Which of 13 crystals that contain aluminium has a band gap of 2.48 eV, within 0.10 eV? I calculate the band gap with PW91 in VASP, one candidate at a time. All structures come from an earlier relaxation with PBEsol.

I already have the mean atomic mass for every candidate, as listed here.

| candidate | structure | mean atomic mass (u) |
|---|---|---|
| Al3GaSe4 | I-42m | 58 |
| Al2CoCu | Pmn2_1 | 44 |
| Al2S3 | R-3c | 30 |
| MnAl4NiRu2 | Cmmm | 53 |
| MnAl4Co2Ni | Cmmm | 42 |
| Sr2NbAlO6 | P4/mmm | 39 |
| GaAl3N4 | P-43m | 26 |
| ScAl4InN6 | Cm | 29 |
| AlGa4Sb5 | R3m | 91 |
| Ba2NbAlO6 | P4/mmm | 49 |
| YAlAsN | P3m1 | 51 |
| ScAl2InO6 | P2_1/c | 31 |
| Sc2AlN3 | Cmc2_1 | 26 |

Among crystals that contain aluminium, those with a higher mean atomic mass have mostly shown a smaller band gap in earlier results. I relied on this when selecting candidates. GaAl3N4 comes first, and its band gap is 3.46 eV. That is too high, so I take a crystal with a higher mean atomic mass next: Sr2NbAlO6, with 39 u. It gives 0.49 eV. A straight line through the last two results puts the target at a mean atomic mass of about 30 u. Of the remaining candidates, Al2S3 comes nearest (30 u), and it gives 2.48 eV. It matches the target of 2.48 eV, so the search ends with this crystal.